### Strain along [010] under uniaxial stress as a means of setting the transverse strain of CsB2C6 (Amm2)

Using VASP 6.6.1 at the PBE level, we search for the strain along [010] under uniaxial stress at which the transverse strain of CsB2C6 (Amm2) equals −0.128 % within 0.020 %. Runs could be performed exclusively at -1.6, -0.8, +0.8 and +1.6 %, and no intermediate settings were considered.

A first calculation is made at +1.6 %, giving −0.197 %. The value obtained so far is too low. Since a crystal that is stretched in one direction usually shrinks across it, the next run used −0.8 %, which gave 0.145 %.

A linear estimate based on the last two runs places the target near +1.12 %. The closest available setting is +0.8 %, which yields −0.116 %. This value lies within the tolerance, and the search therefore ends after three runs.

All runs described above are collected in the table below, in chronological order.

<table>
<tr><th>strain (%)</th><th>transverse strain (%)</th></tr>
<tr><td>1.6</td><td>−0.197</td></tr>
<tr><td>−0.8</td><td>0.145</td></tr>
<tr><td>0.8</td><td>−0.116</td></tr>
</table>